Which strain along [0001] under uniaxial stress gives Al2AsP (R3m) a uniaxial stress of 3.893 GPa, within 0.400 GPa? Runs with PET-OMAD-S in UPET 0.3.1 settle the question. Calculations are available only at the following settings: -3, -1.5, +1.5 and +3 %.

The first run, at +1.5 %, gives 1.892 GPa. The value so far is too low. Since more stretching needs more tensile stress, the next run uses +3 %, which gives 3.746 GPa. This meets the target of 3.893 GPa: +3 % gives 3.746 GPa, after two runs.